The longitudinal speed of sound of Mg2Si (antifluorite) was calculated with Quantum ESPRESSO at the PBEsol level for several values of the strain along [111] under uniaxial stress, until a value of 7.495 km/s was reached within 0.008 km/s. Only the settings 0, +1, +2 and +3 % could be sampled in the calculations.

A first run at 0 % gave 7.668 km/s. The first run sat at the edge of the available settings and exceeded the target. The search therefore moved inward to +2 %, where the result was 7.561 km/s. From a straight line through the two most recent points, the target is expected at about +3.2 %. The run at +3 %, the nearest available setting, yielded 7.498 km/s. The target of 7.495 km/s is thus met within the tolerance, and the search was concluded after three runs.

For reference, the runs discussed above are tabulated below in the order in which they were made.

```json
[
  {"strain (%)": 0, "longitudinal speed of sound (km/s)": 7.668},
  {"strain (%)": 2, "longitudinal speed of sound (km/s)": 7.561},
  {"strain (%)": 3, "longitudinal speed of sound (km/s)": 7.498}
]
```